## Progress on matching a set effective electron mass among crystals that contain arsenic

Our aim was to identify, among 12 crystals that contain arsenic, a crystal with an effective electron mass of 0.299 mₑ to within 0.030 mₑ. Each candidate's effective electron mass was calculated in turn with LDA in GPAW 26.7.0. Before these calculations, the crystal structures had been relaxed with r2SCAN.

As a starting point, the minimum direct gap of each candidate, obtained in earlier calculations, is given in the table below.

```
candidate  structure  minimum direct gap (eV)
AlIn2As2P      I-4m2                      0.4
Ga5As3P2        Imm2                      0.8
Ga3AsP2         Imm2                      1.2
GaB5As6         Pmm2                      0.4
Li2ScAsS4       C2/m                      1.8
ZnSiAs2        I-42d                      1.0
AlGa4As5          Cm                      0.6
Al3Sb2As       I-4m2                      0.9
Al6As5P           Pm                      1.3
MgSiAs2        I-42d                      1.2
Ga4As3F3          Cm                      0.6
CsZnAs3O6         R3                      2.9
```

Within crystals that contain arsenic, earlier results show the minimum direct gap and the effective electron mass rising together for the most part, with a larger minimum direct gap mostly meaning a larger effective electron mass, and this informed the order of the search. The search opened with Li2ScAsS4, which gave 0.880 mₑ. With the value above the target, we moved to AlGa4As5, whose minimum direct gap of 0.6 eV is smaller, and found 0.035 mₑ. From a linear estimate based on the last two results we expected the target near a minimum direct gap of 1.0 eV, so we took ZnSiAs2, the closest remaining candidate at 1.0 eV, and obtained 0.065 mₑ. That was lower than wanted, so the search continued with Al6As5P, which has a larger minimum direct gap at 1.3 eV. Its result was 0.307 mₑ. The target of 0.299 mₑ is therefore met by Al6As5P, with a value of 0.307 mₑ, and four runs were needed to find it.